For TaNiSi (half-Heusler), we look for the thickness of a film with (110) faces that brings the density of states near the Fermi level to 1.492 states/eV per atom, allowing a tolerance of 0.050 states/eV per atom. Each run is a PBEsol calculation in VASP. We are restricted here to a fixed set of settings, namely 4, 6, 7.9 and 9.9 Å.

We start with 6 Å and obtain 0.646 states/eV per atom. The value is below the target. With only one run we cannot yet tell the direction, so we try 7.9 Å next, which gives 0.416 states/eV per atom. That took us further from the target, so we try 4 Å instead, on the other side, and obtain 1.472 states/eV per atom. The result is within the tolerance of the target value, so no further runs are needed. In total the search took three runs.